## Which of the films with (001) faces that contain sulfur has the wanted electron affinity

Which of 12 films with (001) faces that contain sulfur has an electron affinity of 4.36 eV, within 0.10 eV? The electron affinity is calculated for one candidate at a time with PBEsol in VASP.

Previous calculations supply the band gap for all candidates. They are listed below.

```
candidate,crystal structure,film,band gap (eV)
LiSbS2(001),C2/c,8.2 Å,0.45
TaAgS3(001),Pnma,6.1 Å,0.44
RbSO2F(001),P2_1/m,6.8 Å,4.41
WPbS4(001),I4_1/a,7.8 Å,0.91
Na2S(001),Pnma,16.6 Å,1.91
OsS2(001),Pa-3,11.2 Å,0.39
Zr3Si3S4O8(001),–,"8 Å, S at the surface",1.21
Na2SO4(001),Fddd,12.3 Å,4.88
Na3PSeS3(001),–,"14 Å, Se at the surface",2.15
CdBiS2Cl(001),Pnma,18.8 Å,0.95
Na3SbS4(001),I-43m,7.1 Å,2.19
Na3AsS4(001),I-43m,17.5 Å,1.57
```

Among films with (001) faces that contain sulfur, a larger band gap has in earlier results mostly gone together with a smaller electron affinity. The search draws on this tendency.

For Na3PSeS3(001), the first candidate, the calculation yields 3.63 eV.

This is too low, so a crystal with a smaller band gap comes next. It is Zr3Si3S4O8(001), with a band gap of 1.21 eV, and it gives 4.75 eV.

By a linear estimate from the last two results, the target corresponds to a band gap near 1.54 eV. The closest remaining candidate is Na3AsS4(001) (1.57 eV), which yields 4.36 eV.

The result falls within the tolerance around the target. This crystal is therefore the one looked for, found after three runs.